Which of the crystals of three elements has the wanted mean nearest-neighbour distance?

The task is to find which of 9 crystals of three elements has a mean nearest-neighbour distance of 2.34 Å, within 0.02 Å. For this, the mean nearest-neighbour distance of one candidate after another is calculated with PBE, using SIESTA. For all candidates, the mean atomic mass is known in advance. It is given in the table below.

| candidate | mean atomic mass (u) |
|---|---|
| Sc2HfO5 (Cmc2_1) | 43.5 |
| AsPO4 (Cmcm) | 28.3 |
| LuNbS4 (I-4m2) | 66.0 |
| Zr3TiN4 (Cmmm) | 47.2 |
| Zr2NbO6 (I4/mmm) | 41.3 |
| Ni3RuSi4 (Pm) | 48.7 |
| BaHgS2 (R-3m) | 100.5 |
| MgZnO2 (C2/m) | 30.4 |
| Hf2CN (R-3m) | 95.7 |

From earlier results it is known that, for crystals of three elements, the mean nearest-neighbour distance is mostly larger when the mean atomic mass is higher. This rule, which is limited to crystals of three elements, is followed here. A value of 2.14 Å is obtained for MgZnO2, the first candidate. The value is too low. The next candidate is therefore Ni3RuSi4, whose mean atomic mass of 48.7 u is higher, and 2.33 Å is found for it. The crystal that was sought has thus been found.